Among 12 crystals of space group P-3m1, I searched for one whose bulk modulus is 59 GPa to within 10 GPa. Each candidate was calculated separately with MACE-MPA-0 in MACE.

Earlier calculations provide the volume per atom for all candidates. I list them here.

```json
[
  {"candidate": "Cd6SeS5", "volume per atom (Å³)": 21.320},
  {"candidate": "ScCrAu2O4", "volume per atom (Å³)": 13.398},
  {"candidate": "WMo2N3", "volume per atom (Å³)": 9.953},
  {"candidate": "TiVMo6N8", "volume per atom (Å³)": 9.842},
  {"candidate": "Ni4Ag2Au3Sn3", "volume per atom (Å³)": 16.392},
  {"candidate": "Y2SeO2", "volume per atom (Å³)": 17.654},
  {"candidate": "Zr3C2N", "volume per atom (Å³)": 12.838},
  {"candidate": "NbCrMo2N4", "volume per atom (Å³)": 9.882},
  {"candidate": "Hf5TiC2N4", "volume per atom (Å³)": 11.607},
  {"candidate": "TiMnSb2", "volume per atom (Å³)": 21.084},
  {"candidate": "MnFe2Ni9", "volume per atom (Å³)": 11.244},
  {"candidate": "Ti2NbN3", "volume per atom (Å³)": 9.964}
]
```

Earlier results for crystals of space group P-3m1 link the two properties: a larger volume per atom mostly means a lower bulk modulus. I pick the candidate accordingly. My first calculation was for TiVMo6N8. It gave 379 GPa. The result is above the target. Next came TiMnSb2, with a larger volume per atom of 21.084 Å³, which gave 59 GPa. This is the crystal the search was meant to find, and no further candidates need checking.